Which of 12 crystals that contain gallium has a minimum direct gap of 1.49 eV, within 0.10 eV? The minimum direct gap is calculated with AM05 in SIESTA, one candidate at a time. Geometries come from an earlier relaxation with PBE. For all candidates, the mean atomic mass is known in advance:

| candidate | mean atomic mass (u) |
|---|---|
| GaInO3 (Cm) | 46.5 |
| GaAgSe2 (I-42d) | 83.9 |
| GaHgTeSe (C2) | 119.2 |
| Al3GaO6 (R3) | 24.7 |
| AlGaBN3 (P3m1) | 24.9 |
| Al4GaP5 (I-4) | 33.3 |
| Ga2O3 (Ia-3) | 37.5 |
| GaInP2 (P3m1) | 61.6 |
| GaCuW2O8 (P2) | 52.4 |
| Sc3AlGa2N6 (P3m1) | 32.1 |
| Ga3Fe (P4_2/mnm) | 66.3 |
| Al5GaAs6 (P31m) | 54.5 |

Among crystals that contain gallium, a higher mean atomic mass has mostly gone with a smaller minimum direct gap in earlier results, and the search uses this.

Starting with GaHgTeSe, the minimum direct gap comes out at 1.25 eV.

Since that is too low, GaAgSe2, with a lower mean atomic mass of 83.9 u, is next. Result: 0.29 eV.

GaAgSe2 breaks the rule of thumb: its result lies further from the target, so more than the mean atomic mass plays a part. Since that is too low, Al5GaAs6, with a lower mean atomic mass of 54.5 u, is next. Result: 1.44 eV.

This crystal is the one sought, and the search ends here.